**Tuning the effective hole mass of LaTiAlPbO6 (P4_2/mmc) by varying the biaxial strain in the (001) plane**

This search looked for the biaxial strain in the (001) plane that gave LaTiAlPbO6 (P4_2/mmc) an effective hole mass of 0.82 mₑ, within 0.01 mₑ. The effective hole mass was calculated with r2SCAN, using VASP. The only settings at which runs could be carried out were -3, -2, -1 and 0 %.

The search began at 0 %, with a result of 0.89 mₑ.

Since the first run had been at the end of the available settings and its value was too high, the remaining candidates all lay on one side. Running −2 % next gave 0.76 mₑ.

A linear estimate from the last two runs put the target at about −1.1 %. The closest setting available was −1 %, and the run there gave 0.82 mₑ.

As this was close enough to 0.82 mₑ, the search was finished.